I looked for a crystal among 10 point defects in crystals that contain copper with a change in volume per atom of 7.394 %, give or take 0.300 %. Each candidate was calculated in turn with MS2 in GPAW 26.7.0. Earlier calculations already give the distance to the site's neighbours for all candidates. Here they are:

| candidate | crystal structure | defect | mean distance to neighbours (Å) |
|---|---|---|---|
| TiZnNiCu | P4mm | 25% Fe | 2.70 |
| Cu2O | Pn-3m | 12.5% Ge | 2.08 |
| TaCu3S4 | P-43m | Cd-doped, cell of 32 atoms | 2.58 |
| Ga2InCuO4 | P-6m2 | 25% As | 2.75 |
| Al4CuPt3 | R3 | 25% Cd | 2.70 |
| Al2Cu | I4/mcm | 25% Nb | 2.69 |
| Cu3Se2 | P-42_1m | 25% Cl | 2.60 |
| Co2CuS4 | spinel | 12.5% P | 2.27 |
| TiAl3CuPt | Amm2 | 25% Zn | 2.75 |
| ZnCu | CsCl type | 25% Li | 2.51 |

Earlier results for point defects in crystals that contain copper show that those with a larger distance to the site's neighbours mostly have a larger change in volume per atom. I used this to guide the choice.

1. The first candidate is Cd-doped TaCu3S4, and its change in volume per atom comes out as 2.592 %.
2. To bring the value up I chose Ga2InCuO4 with 25% As, with a larger distance to the site's neighbours (2.75 Å). It gives 18.862 %.
3. The linear estimate from the last two points gives a distance to the site's neighbours of about 2.63 Å. Of the remaining crystals, Cu3Se2 with 25% Cl comes closest at 2.60 Å, with 1.989 %.
4. By a straight line through the two latest results, the target lies near a distance to the site's neighbours of 2.65 Å. So next is Al2Cu with 25% Nb, at 2.69 Å: 7.557 %.

This is the crystal I was looking for, so the search ends here.